The question is which of 9 crystals that contain zinc has an effective electron mass of 0.21 mₑ, within 0.01 mₑ. The effective electron mass is calculated one candidate at a time with PBE in VASP.

The candidates and their band gaps, known from earlier calculations, are shown in the table below.

| candidate | band gap (eV) |
|---|---|
| Mg2ZnCdTe4 (Pm) | 1.39 |
| LaYZnO4 (I4mm) | 0.74 |
| RbKZn2F6 (Fm-3m) | 3.64 |
| Zn4SiGeSn2O12 (R3) | 1.46 |
| MgZnCd6Se5S3 (Cm) | 0.84 |
| MgZnTeSe (P3m1) | 0.47 |
| Zn3TeO2 (Cmc2_1) | 0.35 |
| Mg5ZnO6 (P31m) | 2.93 |
| Mg3Zn2Cd3O8 (Pmm2) | 0.83 |

Earlier results for crystals that contain zinc show that those with a larger band gap mostly have a larger effective electron mass. This trend guides the choice of candidates.

1. The search begins with MgZnTeSe, which gives an effective electron mass of 0.10 mₑ.
2. The value is below the target. The next candidate needs a larger band gap. Mg2ZnCdTe4 has 1.39 eV and gives 0.13 mₑ.
3. Too low, so we move to a larger band gap. The candidate is Zn4SiGeSn2O12, at 1.46 eV. The calculation yields 0.21 mₑ.

This crystal fulfils the target of 0.21 mₑ. The search is complete.